# The maximum zone-centre phonon frequency without LO shift across crystals that contain chlorine and a match to the target

I went looking among 10 crystals that contain chlorine for one with a maximum zone-centre phonon frequency without LO shift of 375 cm⁻¹ (tolerance 20 cm⁻¹), running UPET with PET-OMAD-S on one candidate after another.

I already had the volume per atom of every candidate from previous calculations, listed below.

| candidate | structure | volume per atom (Å³) |
|---|---|---|
| SrHCl | P6_3/mmc | 19.187 |
| LaClO | P4/nmm | 19.667 |
| Rb2PbCl6 | Fm-3m | 29.534 |
| Ni2NCl | P-4m2 | 12.567 |
| SrClF | P4/nmm | 19.221 |
| Cs2InTlCl6 | P4/mmm | 32.044 |
| Rb2TeCl6 | Fm-3m | 29.618 |
| CsCl | CsCl type | 33.541 |
| Mg4AsNCl2 | I-4m2 | 17.566 |
| Ba2PCl | R-3m | 34.190 |

From what we already know about crystals that contain chlorine, a lower maximum zone-centre phonon frequency without LO shift usually comes with a larger volume per atom. That guided the next pick.

I started with Mg4AsNCl2, whose maximum zone-centre phonon frequency without LO shift came out at 630 cm⁻¹.

The result exceeded the target, and a candidate with a larger volume per atom was chosen, LaClO at 19.667 Å³. This gave 387 cm⁻¹.

That makes this the crystal I was after, matching 375 cm⁻¹ closely enough.